The objective was a volume per atom of 12.041 Å³ (tolerance 0.020 Å³) for Ca2ZrTiO6 (P4/mmm), adjusted through the pressure. Runs were done in UPET with PET-OMAD-S+D3(BJ). The calculations could be set up at 0, 2, 4 and 8 GPa and at no other settings.

The search started at 0 GPa, which gave 12.304 Å³. The last result was too high. The next setting, 2 GPa, was chosen on the side indicated by the fact that pressure lowers the volume per atom. It gave 12.171 Å³.

A straight-line estimate through the last two results gave roughly 4.0 GPa. Rounded to the nearest available setting, 4 GPa, this yielded 12.045 Å³. That value lay within the tolerance, and the search was closed.